Here the goal is an effective hole mass of 0.661 mₑ for CsSb2Se4 (P-1), within 0.007 mₑ, and the setting to vary is biaxial strain in the (001) plane. All runs use PBEsol in Quantum ESPRESSO 7.5. Runs were only possible at 0, +1, +2 and +3 %, so the answer is limited to those points.

I began at 0 % and got 0.578 mₑ. With the first run at the end of the range already too low, the search could only move one way. Running +1 % gave 0.610 mₑ. A straight line through the last two runs reaches the target at about +2.6 %. The nearest available setting is +3 %, which gives 0.716 mₑ. Based on a straight line through the previous two runs, about +2.0 % should do it. Running at +2 %, the nearest option, gives 0.658 mₑ. At +2 %, with 0.658 mₑ, the target of 0.661 mₑ is met. In total it took four runs.

All runs in one place, in the order they were done:

```
strain (%)  hole mass (mₑ)
0                    0.578
1                    0.610
3                    0.716
2                    0.658
```